The question is at which strain along [0001] under uniaxial stress the minimum direct gap of Al3GaS6 (R3) reaches 3.03 eV, within 0.01 eV. I answered it with G0W0@PBE calculations in VASP. Before these calculations, the structures had been relaxed with PBE. We can run the calculations at 0, +0.75, +1.5 and +2.25 % and at no other setting.

At 0 %, the first calculation gives 3.11 eV. The opening run was at the limit of the settings and gave too high a value. All other settings are therefore on the same side, and +1.5 % came next. It returned 2.95 eV. The straight line through the two most recent points crosses the target at about +0.75 %. Running at +0.75 %, the nearest option, gives 3.03 eV. This is close enough to 3.03 eV, and the search ends after three runs.